Finding the pressure that gives CaHfAl2O6 (Imm2) a wanted lattice parameter a

We want the lattice parameter a of CaHfAl2O6 (Imm2) to come to 5.094 Å, within 0.006 Å, by changing the pressure. Calculations with PBEsol in VASP show when it does. Only the settings 0, 3, 6, 9 and 12 GPa are available for runs.

Start with 0 GPa: the result is 5.209 Å. So far the result is too high. We know that pressure usually shortens the lattice parameters, so we move to 3 GPa and get 5.178 Å. From the last two runs, a linear estimate puts the target at about 11.1 GPa. At 12 GPa, the nearest available setting, the result is 5.095 Å. That is close enough to 5.094 Å, so we stop.

For reference, the table gives every run in the order in which it was done.

| pressure (GPa) | a (Å) |
|---|---|
| 0 | 5.209 |
| 3 | 5.178 |
| 12 | 5.095 |